TaNbN2 (C2/m): choosing the pressure to obtain a given lattice parameter c

The question is at which pressure the lattice parameter c of TaNbN2 (C2/m) reaches 5.4557 Å, to within 0.0020 Å. Calculations with SIESTA 5.4.2 at the PBE level are used to answer it. Calculations are, however, available only at 0, 1.5, 3 and 6 GPa, so the answer must be drawn from these settings alone.

At 6 GPa, the calculation yields 5.4363 Å. It is known that pressure usually shortens the lattice parameters. As the result obtained so far is too low, the search moves accordingly to 1.5 GPa, where the value is 5.4664 Å. Drawing a straight line through the two most recent results, one expects the target at roughly 3.1 GPa. At 3 GPa, the nearest available setting, the value is 5.4561 Å. With the target met to within the tolerance, nothing further is required.